In this section, the share of N replaced by P was sought at which the lattice parameter b of TaNb3N4 (Pmm2) reached 6.57 Å to within 0.04 Å. The runs were made with r2SCAN in the unnamed code. Calculations could be performed at 0, 25, 75 and 100 %, and at these settings alone.

At 75 %, the first calculation yielded 6.44 Å. As the result lay below the target and the direction was not yet known, a second run was made at 0 %. This gave 5.76 Å.

The last two runs, joined by a straight line, pointed to about 89 %. The next run was therefore made at 100 %, the nearest setting available, and gave 6.65 Å. The search ended without success. Between the neighbouring settings 75 % and 100 % the result crossed the target of 6.57 Å, but both values lay outside the tolerance. The nearer of the two was 100 %, at 6.65 Å, and a straight line between them gave about 90 % for the target.